At which biaxial strain in its plane does MoS2 (single layer) attain a band gap of 1.91 eV, within 0.02 eV? The question was addressed by a series of LAK calculations in VASP. The crystal structures used here had previously been relaxed with PBEsol. Only the settings 0, +0.5, +1 and +1.5 % can be used for the runs.

Starting at +1.5 % gave 1.66 eV. The first run was made at the extreme end of the available settings, and its result was too low. Only settings on one side therefore remain, and +0.5 % was taken next. It gave 1.91 eV. With this result inside the tolerance, the search was concluded after two runs.